A crystal with a chosen transverse speed of sound among crystals of space group R3m

You wanted to know which of the 12 crystals of space group R3m has a transverse speed of sound of 2.23 km/s, within 0.06 km/s. Since the transverse speed of sound has to be calculated for one candidate at a time, I ran them one after another with GFN1-xTB in tblite 0.8.0.

Each candidate's volume per atom was already available from earlier calculations, and the table below lists them.

```
candidate    volume per atom (Å³)
Si3Sn7                      30.06
In5As2P3                    27.12
Ge5Sn2C                     22.63
Al3Ga2AsP4                  21.92
MgGa4CdO8                   11.36
AlGa4As5                    23.56
GaIn4AsP4                   25.81
Al4SbAsP2                   22.18
Ge5Sn4Pb                    29.28
AlIn6As2P5                  25.92
AlB4As4N                    12.78
Al4In3As3P4                 23.32
```

For crystals of space group R3m, earlier results show the volume per atom and transverse speed of sound mostly move in opposite directions: where the volume per atom is larger, the transverse speed of sound is mostly lower. That guided the choice.

The search began with AlIn6As2P5, at 2.13 km/s. To bring the value up, the next candidate needed a smaller volume per atom, so I took GaIn4AsP4 (25.81 Å³), which gave 2.27 km/s. That makes this crystal the one being looked for, and the search stops here.